This page records a search for the share of O replaced by S that gives SnO2 (Pbcn) a lattice parameter b of 7.23 Å, within 0.02 Å. All runs were made with PBE in the unnamed code. Runs may be carried out at 0, 37.5, 50, 87.5 and 100 %, and at no other settings.

A first run at 100 % gives 7.29 Å. Too high a value was returned by the first run, made at an extreme setting. This left settings on a single side, of which 87.5 % was taken next. It gave 7.24 Å. This result is accepted, as it falls within the tolerance of the target. The search required two runs.